The share of Hg replaced by Cd at which the density of RbHg4As3 (P4/mmm) reaches 7.052 g/cm³, within 0.100 g/cm³, was determined from PBE calculations performed with Quantum ESPRESSO. Only the settings 0, 25, 50, 75 and 100 % could be sampled in the calculations.

The first calculation, performed at 100 %, yielded 5.605 g/cm³.
The first run was performed at an end of the range of settings and fell short of the target. The remaining candidates therefore lay on one side only, and the calculation was repeated with 50 %, giving 7.120 g/cm³.
With this value, the target is reproduced within the tolerance, and the search was terminated.